At what share of Cd replaced by Mg does the volume per atom of CdS (wurtzite) come to 23.8 Å³, within 0.2 Å³? Calculations with PBEsol+D3 in SIESTA 5.4.2 answer this. The available settings are limited to 0, 16.7, 66.7, 83.3 and 100 %.

We start at 83.3 % and get 22.9 Å³.

That is too low, and a single run doesn't tell us which way to go, so a second run is made at 66.7 %. It gives 23.2 Å³.

From a straight line through the previous two runs, the estimate is about 34 %. The next run is at 16.7 %, as near to it as we can get, giving 24.1 Å³.

Here the search finds no suitable setting. Neighbours 16.7 % and 66.7 % give results on either side of 23.8 Å³, and both are outside the tolerance. The best we can do is 16.7 %, at 24.1 Å³. Interpolating in a straight line between the two results, the target would be reached at about 33 %.